We have 9 crystals of space group C2/m and want the one whose volume per atom is 11.8 Å³, give or take 0.4 Å³. Using r2SCAN in VASP, we compute the volume per atom candidate by candidate.

Each candidate's mean atomic mass is known in advance, and the table lists it.

| candidate | mean atomic mass (u) |
|---|---|
| SiGe3 | 61.49 |
| AlGa2Cu3O6 | 37.76 |
| Ta2S5 | 74.60 |
| TaW2Si6 | 79.68 |
| WMo5 | 110.60 |
| TaAlO4 | 45.32 |
| HfCdO3 | 67.78 |
| LiTaO3 | 47.18 |
| ZrNbRe2 | 139.14 |

For crystals of space group C2/m, earlier results suggest a simple rule: a higher mean atomic mass mostly means a larger volume per atom. We follow it here.

1. Our first calculation, for HfCdO3, gives 13.6 Å³.
2. That is too high, so next we take a crystal with a lower mean atomic mass: SiGe3, whose mean atomic mass is 61.49 u. It gives 22.1 Å³.
3. This goes against the rule of thumb: SiGe3 takes us further from the target. The mean atomic mass is only part of the story, so we keep looking. Since the result is above the target, we pick AlGa2Cu3O6, with a lower mean atomic mass of 37.76 u. Result: 10.6 Å³.
4. A linear estimate from the last two results points to a mean atomic mass of roughly 40.24 u. The closest remaining candidate is TaAlO4, at 45.32 u, which gives 11.8 Å³.

Close enough to 11.8 Å³. This crystal is the one we were after.